## Selecting from crystals of space group F-43m that contain tin by bulk modulus

This search looks for a crystal with a bulk modulus of 87.1 GPa, within 6.0 GPa, among 9 crystals of space group F-43m that contain tin. The bulk modulus is calculated with PET-OMAD-S in UPET 0.3.1, one candidate at a time. Earlier calculations provide the starting data. The table lists the formation energy for each candidate.

| candidate | formation energy (eV/atom) |
|---|---|
| LiMgPdSn | -0.62 |
| CsRbSnI6 | -1.05 |
| LiAgPtSn | -0.43 |
| LiMgPtSn | -0.68 |
| HfSn5N8 | -0.22 |
| ZnSnN2 | 0.03 |
| MgAgPdSn | -0.42 |
| Na2AgSn | -0.14 |
| Si7SnC8 | -0.07 |

In earlier results for crystals of space group F-43m that contain tin, the formation energy and the bulk modulus mostly rise together. Candidates with a higher formation energy are therefore expected to have a higher bulk modulus. This guides the choice.

Candidate one is HfSn5N8. It yields 183.9 GPa.

Since the value is too high, the next crystal needs a lower formation energy. LiMgPtSn has a formation energy of -0.68 eV/atom. Its calculated value is 90.5 GPa.

The target of 87.1 GPa is met by this crystal. The search stops after two runs.